Biaxial strain in the (0001) plane as a route to a target isotopically pure lattice thermal conductivity at 300 K in GeSiC2 (R3m)

The question here is the biaxial strain in the (0001) plane at which GeSiC2 (R3m) attains an isotopically pure lattice thermal conductivity at 300 K of 209 W/(m K), within 4 W/(m K), and it is answered by calculations with PBEsol in GPAW. Runs could be performed at 0, +1, +2 and +3 % and at no other settings.

Starting at +3 %, the value obtained is 153 W/(m K).

With the first run placed at the extreme end of the range and its result too low, the search could only move in one direction. +1 % was therefore tried next, giving 211 W/(m K).

Since this is within the tolerance of the target value, the search was complete after two runs.